## Target mean nearest-neighbour distance for Si3GeO8 (C2/m): search over share of Si replaced by Hf

At which share of Si replaced by Hf does the mean nearest-neighbour distance of Si3GeO8 (C2/m) come to 1.87 Å, within 0.01 Å? Calculations with SevenNet-0 in SevenNet are used to answer this. Calculations are available only at the following settings: 0, 33.3, 66.7 and 100 %.

The search starts at 0 %, with a result of 1.79 Å.
The first run used the extreme setting at one end of the available range, and its value was already too low. Only settings on one side of it could therefore raise the value, and the next run used 66.7 %, which gave 1.87 Å.
This meets the target within the tolerance. In total, two runs were needed.